Question: which of 10 crystals that contain aluminium has a minimum direct gap of 4.69 eV, within 0.05 eV? Method: TPSS in VASP 6.6.1, one candidate per run. All calculations start from structures that had been relaxed with r2SCAN.

Known values of mean atomic mass for the candidates:

| candidate | structure | mean atomic mass (u) |
|---|---|---|
| NaAlTeS | Pmm2 | 52.41 |
| Al4GaSb5 | R3m | 78.65 |
| AlB2Sb3 | C222_1 | 68.98 |
| Al8SbAs7 | Pm | 53.88 |
| AlGa3B2N6 | Cm | 28.48 |
| Al2B3Sb5 | C2 | 69.52 |
| SrAl2SnO6 | R32 | 35.63 |
| SrTiAl2O6 | R32 | 28.54 |
| AlB2N3 | Cmc2_1 | 15.10 |
| AlGa3InAs4P | Cm | 68.16 |

Earlier data on crystals that contain aluminium link the mean atomic mass to the minimum direct gap. A higher mean atomic mass there mostly means a smaller minimum direct gap. This directs the search.

First candidate: AlGa3InAs4P, with a minimum direct gap of 0.70 eV. This is too low. A crystal with a lower mean atomic mass is next: AlB2N3, with 15.10 u. It gives 4.70 eV. The crystal meets the target. No further candidates are needed.